We want to find the biaxial strain in the (001) plane at which the band gap of MgF2 (rutile) reaches 6.790 eV, within 0.010 eV. We answer this with calculations using WC in FLEUR MaX-R8.1. The crystal structures were relaxed with PBE before these calculations. The runs are limited to -1.6, -0.8, 0, +0.8 and +1.6 %.

The first run is at 0 %. It gives 6.770 eV. That is too low. To find out which way to go, we make a second run at +0.8 %. The result is 6.717 eV.

The last change made the result worse. So we go to the other side, to −0.8 %. This gives 6.824 eV. Between −0.8 % and 0 % there is no other setting. The target of 6.790 eV lies between their results, but neither is within the tolerance. The closest is 0 %, with 6.770 eV. A linear estimate gives about −0.30 %.